Nb2VSi5Ge (I4mm): mean nearest-neighbour distance controlled by pressure

To locate the pressure that brings the mean nearest-neighbour distance of Nb2VSi5Ge (I4mm) to 2.6330 Å (tolerance 0.0030 Å), we carried out a series of PBE calculations with VASP 6.6.1. Calculations are available only at the following settings: 0, 3, 6 and 9 GPa.

The search started at 0 GPa with a result of 2.6419 Å.

Because pressure usually brings the atoms closer together, a value that is too high indicates on which side the target lies. The next run was therefore made at 6 GPa and yielded 2.6131 Å.

The straight line through the last two points meets the target at roughly 1.9 GPa. We therefore ran 3 GPa, the nearest available setting, and obtained 2.6269 Å.

Neither 0 GPa nor 3 GPa, although adjacent and bracketing the target of 2.6330 Å, yields a result within the tolerance. The closest is obtained with 3 GPa, at 2.6269 Å. A linear estimate between the two results gives about 1.8 GPa for the point at which the target would be met.